**Solution: choosing the biaxial strain in the (10-10) plane that gives ZnCd3SeS3 (R3m) its wanted volume per atom**

Problem: at which biaxial strain in the (10-10) plane does the volume per atom of ZnCd3SeS3 (R3m) reach 24.55 Å³, within 0.03 Å³? Calculations with PBEsol in the unnamed plane-wave code answer this. Only the following settings are available: 0, +0.8, +1.6 and +2.4 %.

The first run, at 0 %, gives 24.01 Å³. Known from physics: stretching a crystal usually gives it more volume. With the current value too low, the search moves to +1.6 % and obtains 24.37 Å³. From the last two runs, a linear estimate gives about +2.40 %. Of the settings available, +2.4 % is nearest: 24.54 Å³. The search therefore ends here, after three runs, with a result close enough to 24.55 Å³.

For reference, here are all the runs in the sequence in which they were made.

| strain (%) | volume per atom (Å³) |
|---|---|
| 0 | 24.01 |
| 1.6 | 24.37 |
| 2.4 | 24.54 |